Finding the pressure at which BiSb3Te4Se2 (Imm2) reached the density we wanted

We used VASP with PBEsol to work out which pressure gave BiSb3Te4Se2 (Imm2) a density of 7.240 g/cm³, allowing 0.009 g/cm³ either way. Only the settings 0, 0.5, 1 and 1.5 GPa are admissible for the calculations.

Our first try was at 0 GPa, which came out at 7.057 g/cm³. Since pressure raises the density, and our value was too low, we went to 1 GPa next. It came out at 7.181 g/cm³.

A straight line through the last two runs reached the target at about 1.48 GPa. The nearest setting available was 1.5 GPa, and it gave 7.240 g/cm³. That landed within the tolerance, which ended the search.